## Selecting among crystals that contain lanthanum by density of states near the Fermi level

Among 12 crystals that contain lanthanum, the one with a density of states near the Fermi level of 0.83 states/eV per atom, within 0.03 states/eV per atom, was sought by calculating one candidate after another with PBE in VASP.

For each candidate, the volume per atom is already known from previous calculations and is shown below.

```
candidate	volume per atom (Å³)
LaFePtGe2 (I-4m2)	19.070
La2MoSbSe2 (P-4m2)	26.545
La2IrSn4 (Amm2)	27.263
LaNi2B2C (I4/mmm)	11.771
LaZn2GaAs (P4/nmm)	20.497
La2CoNi (R3m)	25.948
CaLaFe2O6 (Fm-3m)	11.182
La2Ga4FeNi (Amm2)	20.328
La2VCrO6 (P4/mmm)	11.929
LaZnNi (P-62m)	20.129
LaB2C2 (P4/mbm)	11.621
La3AlB (Pm-3m)	29.639
```

For crystals that contain lanthanum, previous results indicate that the density of states near the Fermi level is mostly higher when the volume per atom is larger, and the search made use of this. For LaB2C2, the first candidate, the calculated density of states near the Fermi level is 0.20 states/eV per atom. The value is too low, which points to a crystal with a larger volume per atom, and La2MoSbSe2, whose volume per atom is 26.545 Å³, yields 0.82 states/eV per atom. After two runs, La2MoSbSe2 is found to meet the target of 0.83 states/eV per atom, with 0.82 states/eV per atom.